For La2MgBiO6 (R-3), the pressure was sought at which the lattice parameter c equalled 13.601 Å to within 0.030 Å. All runs used r2SCAN in VASP 6.6.1. The calculations could be set up at 0, 4, 8 and 12 GPa and at no other settings.

At 0 GPa, the initial run yielded 13.984 Å. The last result was too high. The next setting, 4 GPa, was chosen on the side indicated by the fact that pressure usually shortens the lattice parameters. It gave 13.767 Å.

A straight-line estimate through the last two results gave roughly 7.1 GPa. Rounded to the nearest available setting, 8 GPa, this yielded 13.602 Å. The tolerance was met, and the search ended here.

A complete log of the runs, in order of execution, follows.

| pressure (GPa) | c (Å) |
|---|---|
| 0 | 13.984 |
| 4 | 13.767 |
| 8 | 13.602 |